### Searching films that contain aluminium for a chosen ionisation energy

We look for a crystal among 16 films that contain aluminium whose ionisation energy is 5.0 eV, within 0.1 eV. The ionisation energy is calculated with PBE, using GPAW 26.7.0, for one candidate after the other.

We start from the band gap of each candidate, which earlier calculations have already provided:

```
candidate,crystal structure,film,band gap (eV)
Y2Al2SO5(11-20),–,"11 Å, S at the surface",3.22
InAlSb2(11-20),P3m1,4.5 Å,1.49
Al2CuAgO4(11-20),P-6m2,5.8 Å,1.12
ScAlN2(110),P4/mmm,8.7 Å,1.42
ScAl3O6(10-10),P-3m1,10.9 Å,3.14
AlIn2Sb3(100),I-4m2,9.2 Å,0.80
TaAlO4(001),C2/m,18.6 Å,3.82
YScAlN3(100),C2/m,9.6 Å,0.80
Al2GaSbAs2(100),I-4m2,8.4 Å,0.86
Al2GaSb3(010),Imm2,19.8 Å,0.62
AlGaBiAs(11-20),R3m,8.6 Å,0.63
Al2BAs3(11-20),P3m1,3.8 Å,1.58
Sc2AlN3(10-10),P-3m1,10.8 Å,0.96
Al3SbAsP(010),Imm2,4.1 Å,1.37
AlGa5N6(10-10),P31m,9.6 Å,1.92
Al2Ga3AsP4(100),Imm2,3.9 Å,2.08
```

The choice of candidate is guided by earlier results for films that contain aluminium, in which a larger band gap mostly came with a higher ionisation energy.

We begin with YScAlN3(100). Its ionisation energy comes out as 3.2 eV. The value lies below the target. We therefore choose a crystal with a larger band gap, namely Al2Ga3AsP4(100) (2.08 eV), which gives 5.6 eV. The linear estimate from the last two results is a band gap of about 1.76 eV. The closest remaining candidate is AlGa5N6(10-10), with 1.92 eV, and it yields 5.9 eV. Here the rule of thumb fails: the result for AlGa5N6(10-10) lies further from the target. Other things besides the band gap matter, and we go on. Since the result is above the target, we look for a smaller band gap. Al2CuAgO4(11-20), at 1.12 eV, gives 4.8 eV. Drawing a straight line through the previous two points, the target should be near a band gap of 1.27 eV. The nearest remaining candidate is Al3SbAsP(010), at 1.37 eV, which gives 5.0 eV. The search ends here, as this crystal matches what we were looking for.